This search targets a density of 3.72 g/cm³ (within 0.30 g/cm³) among 11 crystals that contain manganese. I calculate candidates one by one with r2SCAN in the unnamed plane-wave code.

Below, the candidates are listed with their mean atomic mass, which is already known.

| candidate | structure | mean atomic mass (u) |
|---|---|---|
| MnCo5Pt2 | I4/mmm | 92.5 |
| MnInCu4 | P6_3mc | 70.7 |
| KMnAgCl6 | P312 | 46.1 |
| MnCo | WC type | 56.9 |
| TiMnF6 | R-3 | 27.1 |
| RbK2Mn2F7 | I4/mmm | 33.9 |
| MnFe4Co2Pt | P4/mmm | 73.9 |
| Mn2Fe4CoPt | P4/mmm | 73.4 |
| MnCO3 | R-3c | 23.0 |
| MnO | P4_2/mmc | 35.5 |
| MnCd3Te4 | P-43m | 112.8 |

Earlier results for crystals that contain manganese show that those with a higher mean atomic mass mostly have a higher density. I use this trend to guide the choice of the next candidate. A first calculation for MnCd3Te4 yields 5.46 g/cm³. Too high. A crystal with a lower mean atomic mass comes next, namely MnCo5Pt2 at 92.5 u, which gives 12.18 g/cm³. With MnCo5Pt2, the value moved away from the target. Evidently the mean atomic mass is not the only factor at play. With the result above the target, I move to MnCO3, whose mean atomic mass of 23.0 u is lower. The calculation gives 3.74 g/cm³. This crystal is the one sought, as its value is close enough to 3.72 g/cm³ to meet the tolerance.